Which of these 13 crystals of space group Pmm2 has a formation energy of −0.8578 eV/atom, within 0.0700 eV/atom? We find out by calculating formation energy for one candidate after another with PBE in SIESTA 5.4.2.

We already have the mean atomic mass for every candidate, listed below.

```
candidate     mean atomic mass (u)
InNi6SnBiSb                   91.6
PtIrSi2                      110.9
Nb2CN                         53.0
Ni6Si5Ge                      47.1
Ag3Hg3Sn2                    145.3
CsGaSO                        62.7
Hf2Ti2CN3                     63.3
FeCoNiPd                      70.0
BaZrSnPbO6                    65.0
In2CuAg5                     104.1
NiIrSi2                       76.8
Y2Sc3AlIn2N8                  42.6
PdIrSi2                       88.7
```

So to pick the next candidate, we lean on what earlier results show for crystals of space group Pmm2: those with a higher mean atomic mass mostly have a higher formation energy.

Our first calculation is for In2CuAg5, and it gives −0.0011 eV/atom. Since the result is above the target, we pick FeCoNiPd with its lower mean atomic mass of 70.0 u. That gives −0.0337 eV/atom. Too high. Next is Y2Sc3AlIn2N8, whose mean atomic mass is lower at 42.6 u, and it gives −1.3188 eV/atom. The linear estimate from the last two results says mean atomic mass should be about 52.4 u. We take Nb2CN, with 53.0 u, the closest left, and get −0.8326 eV/atom. This one meets the target of −0.8578 eV/atom within the tolerance, which makes it the crystal we were after.